Screening crystals that contain tin for a target minimum direct gap

Using VASP with r2SCAN, I determine which of 13 crystals that contain tin has a minimum direct gap of 1.35 eV, to within 0.06 eV, by calculating one candidate after another. Before these calculations, I had relaxed the crystal structures with rVV10.

Known beforehand is the mean atomic mass of each candidate, as listed here:

```json
[
  {"candidate": "HfSnSe2S2 (P3m1)", "mean atomic mass (u)": 86.54},
  {"candidate": "Sn4TeSeS2 (Pm)", "mean atomic mass (u)": 93.19},
  {"candidate": "Ge3SnTe2Se2 (Pm)", "mean atomic mass (u)": 93.72},
  {"candidate": "CdSnO2 (P4mm)", "mean atomic mass (u)": 65.78},
  {"candidate": "CdSnSeS (R3m)", "mean atomic mass (u)": 85.54},
  {"candidate": "GeSnC2 (P-6m2)", "mean atomic mass (u)": 53.84},
  {"candidate": "SnS (Pnma)", "mean atomic mass (u)": 75.38},
  {"candidate": "In2CdSnO4 (P4mm)", "mean atomic mass (u)": 65.59},
  {"candidate": "ZnSnO2 (P4mm)", "mean atomic mass (u)": 54.02},
  {"candidate": "SnO (P4/nmm)", "mean atomic mass (u)": 67.35},
  {"candidate": "GeSnO4 (P-3m1)", "mean atomic mass (u)": 42.56},
  {"candidate": "GeSnTeSe (R3m)", "mean atomic mass (u)": 99.48},
  {"candidate": "SnPbTeSe (R3m)", "mean atomic mass (u)": 133.12}
]
```

In earlier results for crystals that contain tin, the ones with a higher mean atomic mass have mostly shown a smaller minimum direct gap. This guides which candidate I try next.

The first candidate is CdSnSeS, which gives 0.86 eV. Since the result falls short of the target, I choose SnO, with a lower mean atomic mass of 67.35 u. It yields 2.28 eV. I estimate with a straight line through the last two results that the target lies at a mean atomic mass of about 79.26 u. The nearest remaining candidate, SnS (75.38 u), gives 1.33 eV. With this crystal the target is met, and I end the search after three runs.